### Mean nearest-neighbour distance of Ti3CN2 (P2_1/m) as a function of biaxial strain in the (001) plane

Goal: find the biaxial strain in the (001) plane at which Ti3CN2 (P2_1/m) has a mean nearest-neighbour distance of 2.0691 Å, within 0.0020 Å. We use GFN1-xTB calculations in tblite 0.8.0. Values are available at -3, -2, -1 and 0 %. Other settings have no entries.

The first run, at 0 %, gives 2.0888 Å.

So far the result is too high. We know that stretching a crystal usually moves its atoms apart. This points to -1 %, which gives 2.0812 Å.

A straight line through the last two runs reaches the target at about -2.6 %. The nearest available setting is -3 %. It gives 2.0656 Å.

The runs at -3 % and -1 % are on either side of the target. A run at -2 % in between gives 2.0732 Å.

The search ends without a match. The target, 2.0691 Å, falls between the results for -3 % and -2 %. These are neighbouring settings, but neither is close enough. -3 % comes closest, at 2.0656 Å. Linear interpolation puts the target near -2.5 %.